Finding a crystal with a given effective electron mass among crystals that contain gallium

The goal is an effective electron mass of 0.233 mₑ, within 0.010 mₑ. The candidates are 11 crystals that contain gallium. We compute them one by one using PBE+D3 in SIESTA 5.4.2.

Here is the band gap of each candidate. We know these from earlier calculations.

```
candidate,structure,band gap (eV)
Ga5AsP4,I-4,1.433
Ga3In2P5,C2,1.189
Cs3RbGa4S8,C2,3.087
La2AlGaO6,C2/m,3.859
AlGaAg2Te4,I-4,0.763
Li3AlGa2O6,C2/m,1.519
Ga7InSe4S4,Cm,0.936
Ga2In3AsP4,R3m,0.410
Al2GaInSiO8,Cm,2.279
Ga2SeS,P6_3mc,1.009
Ga3In2N5,C2,0.618
```

For crystals that contain gallium, a larger band gap mostly goes with a larger effective electron mass. That is what earlier results show. So it guides which candidate we pick.

We start with La2AlGaO6. The result is 0.665 mₑ. That is too high. So we want a crystal whose band gap is smaller. We take Ga3In2P5, with a band gap of 1.189 eV. It gives 0.082 mₑ. Draw a straight line through the last two results. It puts the target at a band gap of about 1.881 eV. Of the crystals left, Li3AlGa2O6 comes nearest, at 1.519 eV. It gives 0.222 mₑ. The value is below the target. Next comes a crystal with a larger band gap: Al2GaInSiO8, at 2.279 eV. Its result is 0.361 mₑ. Look at the window first. By our rule and the results, the band gap we want sits between 1.519 eV and 2.279 eV. Now look at what is left to try. Nothing untried lands between those two values. The nearest result came from Li3AlGa2O6, with 0.222 mₑ.